Search over biaxial strain in the (001) plane for MnGaNi2 (Heusler). Target in-plane stress: -0.33 GPa ± 0.04 GPa. Method PET-OMat-S, program UPET. We can compute at -1, -0.5, +0.5 and +1 %, and at no setting in between.

First run at -1 % gives 0.67 GPa. Too high on the first run, which already used an extreme setting. The search can only continue on the opposite side. -0.5 % gives 0.35 GPa.

The last two runs put the target at about +0.56 % on a straight line. The closest setting, +0.5 %, gives -0.22 GPa. The step went the right way but too little. At +1 % the result is -0.32 GPa. That meets the target of -0.33 GPa within tolerance. Search closed after four runs.